### Selection from crystals of space group Cm that contain nitrogen by minimum direct gap

Among 11 crystals of space group Cm that contain nitrogen, one with a minimum direct gap of 4.094 eV, within 0.100 eV, was to be found. Candidates were calculated one at a time with LAK in VASP 6.6.1. The crystal structures had been relaxed with PBE before these calculations were made.

The following table lists the mean atomic mass of each candidate, as already known:

| candidate | mean atomic mass (u) |
|---|---|
| Al2GaN3 | 28 |
| Al3GaIn4N8 | 45 |
| Al2B3N5 | 16 |
| AlB2N3 | 15 |
| B5AsP2N2 | 22 |
| GaInN2 | 53 |
| Al5GaN6 | 24 |
| AlBN2 | 16 |
| AlGa5N6 | 38 |
| InAlN2 | 42 |
| YAlGaN3 | 38 |

Among crystals of space group Cm that contain nitrogen, earlier results indicate that the minimum direct gap is mostly smaller where the mean atomic mass is higher. This served as a guide in the search. First, GaInN2 was calculated, with a result of 1.009 eV. Too low a result was obtained, and the next candidate, Al5GaN6, was picked for its lower mean atomic mass of 24 u. Its result is 4.620 eV. A straight line through the last two results puts the target at a mean atomic mass of about 28 u. Of the candidates left, Al2GaN3 comes nearest (28 u), and it gave 4.084 eV. With this value the target of 4.094 eV is reached within the tolerance, and this crystal was taken as the answer after three runs.